### Which strain along [110] under uniaxial stress gives GeSn (I-4m2) the right density

The question here is at which strain along [110] under uniaxial stress the density of GeSn (I-4m2) reaches 7.07 g/cm³, within 0.01 g/cm³. We'll answer it with LDA calculations in SIESTA 5.4.2. The runs are limited to -1, 0, +1 and +2 %, with nothing in between.

Starting at 0 %, we get 7.04 g/cm³.

The value so far is too low, and we know that stretching a crystal usually lowers its density. That points us to -1 %, which gives 7.07 g/cm³. This is close enough to 7.07 g/cm³, within the tolerance, so the search is done after two runs.